InAs (wurtzite): the biaxial strain in the (0001) plane is sought at which the density equals 5.454 g/cm³ within 0.020 g/cm³. Runs use PET-OMAD-S in UPET. Runs are available only at -3, -1.5, 0, +1.5 and +3 %.

At -3 % the result is 5.814 g/cm³. Current result: too high. Because stretching a crystal usually lowers its density, the search moves to 0 %. Result: 5.572 g/cm³.

From a straight line through the two latest results, the target is expected near +1.5 %. At +1.5 %, the nearest setting available, the result is 5.456 g/cm³. This meets the target of 5.454 g/cm³ within tolerance, so no further runs are needed.